# Finding the share of Te replaced by Se that gives Te (Pm-3m) the wanted volume per atom

For Te (Pm-3m) we search for the share of Te replaced by Se that gives a volume per atom of 24.058 Å³ within 0.500 Å³. Each run is a PET-OMAD-S calculation in UPET. Only 0, 25, 50, 75 and 100 % are available as settings for a run.

We start at 25 % and get 28.679 Å³. We are above the target and do not yet know which way to move. So the next run is at 0 %, which gives 31.122 Å³. Fitting a straight line to the last two runs gives an estimate of about 72 %. We take 75 %, as close as we can get, and obtain 23.873 Å³. That meets the target of 24.058 Å³ within the tolerance, so no further runs are needed.